**Dependence of the volume per atom of Sr3BiAs (Pm-3m) on pressure**

The aim is the pressure that brings the volume per atom of Sr3BiAs (Pm-3m) to 37.8 Å³ within 0.2 Å³. The calculations use PBE in CP2K 2026.2. Calculations are available only at 0, 1.5, 3 and 4.5 GPa.

We begin at 0 GPa, which gives 41.2 Å³.

The value so far is too high. Since pressure lowers the volume per atom, the next run used 3 GPa, which gave 37.7 Å³. This result lies within the tolerance, which ends the search after two runs.